To find the pressure that gives ZrTiS4 (P-3m1) a maximum zone-centre phonon frequency without LO shift of 356.99 cm⁻¹ (within 0.40 cm⁻¹), I ran a series of rVV10 calculations in VASP 6.6.1. Only the following settings can be run: 0, 0.5, 1, 1.5 and 2 GPa.

At 0 GPa the result is 350.33 cm⁻¹.

At an end of the range, the first value was too low. There is nothing further out to try, so the search steps inward to 1 GPa, where the value is 354.90 cm⁻¹.

Fitting a straight line to the last two runs gives roughly 1.46 GPa. Taking the nearest available setting, 1.5 GPa, the result is 357.08 cm⁻¹.

That is within tolerance of the target, so the search stops here.

The full list of runs, in the order they were carried out, is below.

| pressure (GPa) | max. phonon at Γ, no LO shift (cm⁻¹) |
|---|---|
| 0 | 350.33 |
| 1 | 354.90 |
| 1.5 | 357.08 |